Matching a target refractive index within a set of crystals of space group I4/m

Which of 8 crystals of space group I4/m has a refractive index of 3.5, to within 0.1? To answer this, candidates are calculated one after another with r2SCAN in the unnamed code.

The table below lists the minimum direct gap of the candidates, taken from earlier calculations.

| candidate | minimum direct gap (eV) |
|---|---|
| Al2TeSe4 | 2.09 |
| Sr2MgWO6 | 3.47 |
| Ga2Te5 | 1.36 |
| Sr2ZrTiO6 | 3.14 |
| Ca2ZnWO6 | 3.46 |
| Sc4InN5 | 1.84 |
| Sr2ZnWO6 | 3.65 |
| Ba4CaO5 | 2.57 |

In earlier results for crystals of space group I4/m, the crystals with a larger minimum direct gap mostly have a lower refractive index. The search makes use of this.

The search begins with Sr2MgWO6, which gives 2.0.

As the result falls short of the target, the next candidate should have a smaller minimum direct gap. Ga2Te5, at 1.36 eV, is chosen and yields 3.5.

This crystal therefore meets the target of 3.5, and the search concludes after two runs.